The target here is a volume per atom of 29.1 Å³ for Zn5Cd5Te8S2 (Cm), accepted within 0.1 Å³. Runs at different values of the biaxial strain in the (100) plane are calculated with Stillinger-Weber in LAMMPS until one meets it. Calculations are possible at -1, 0, +1 and +2 %. Settings in between these values are not covered.

A first run is made at +2 %. It gives 29.8 Å³. A result that is too high can be corrected with a known relation, namely that stretching a crystal usually gives it more volume. Following it, the search continues at +1 %, which gives 29.5 Å³. A straight line through the last two runs reaches the target at about -0.3 %. The nearest available setting is 0 %, which gives 29.1 Å³. The search is complete after three runs, because this value is within the tolerance.